The task is to find, among 10 crystals of space group Cmmm, one with a degree of spin polarisation near the Fermi level of 23.97 %, within 2.00 %. Candidates are calculated one by one with LDA in SIESTA. These calculations start from structures already relaxed with PBEsol.

The table lists the mean atomic mass of each candidate, which is already known:

```
candidate	mean atomic mass (u)
MnNi2Pt3Ru2	119.96
MnCrO4	28.49
HfVO4	48.90
MnCr2Ni2Pt3	107.69
MnFe2Ni2Pt3	108.66
CoW5	163.02
FeNi2Pt	92.08
Fe4Co5Pt	71.31
MnMo	75.44
MnNi2Pd2Pt3	121.30
```

Earlier work on crystals of space group Cmmm links mean atomic mass to degree of spin polarisation near the Fermi level. A higher mean atomic mass mostly comes with a lower degree of spin polarisation near the Fermi level. The choice of candidates follows this.

The search begins with FeNi2Pt. The result is 59.87 %. This is too high. The next candidate should have a higher mean atomic mass. MnNi2Pd2Pt3, at 121.30 u, gives 17.66 %. The last two results, joined by a straight line, suggest a mean atomic mass of about 116.93 u. Next is MnNi2Pt3Ru2, whose mean atomic mass of 119.96 u comes nearest. It gives 0.09 %. MnNi2Pt3Ru2 does not follow the rule of thumb. Its result lies further from the target. The mean atomic mass is clearly not the only factor, and the search goes on. Since the result is too low, the next choice is MnCr2Ni2Pt3, with a lower mean atomic mass of 107.69 u. The calculation gives 23.12 %. Its result lies within the tolerance of the target value, 23.97 %. This crystal is the one sought.